This section determines the share of W replaced by Ta at which the density of states near the Fermi level of HfWN2 (P-6) equals 0.37 states/eV per atom to within 0.01 states/eV per atom, using PBE calculations in VASP 6.6.1. The available runs are restricted to 0, 33.3, 66.7 and 100 %, and no intermediate settings can be computed.

The initial run is made at 66.7 % and yields 0.23 states/eV per atom.

As the result is too low and its dependence on the setting is not yet known, a second run follows at 100 %, which yields 0.37 states/eV per atom. With this result inside the tolerance, the search ends.